At which biaxial strain in the (001) plane does the mean nearest-neighbour distance of B2PN (P-4m2) reach 1.733 Å, within 0.001 Å? Calculations with PET-OMat-S in UPET answer this. Only the values -2.4, -1.6, -0.8 and 0 % can be sampled in the calculations.

The search begins at -2.4 %, which gives 1.717 Å. The last value was too low. It is known that stretching a crystal usually moves its atoms apart. This points to -1.6 % as the next setting. The run gave 1.725 Å. A linear estimate from the last two runs puts the target near -0.80 %. The closest setting is -0.8 %. It gives 1.733 Å. The result is within the tolerance, so the search stops. In total we made three runs.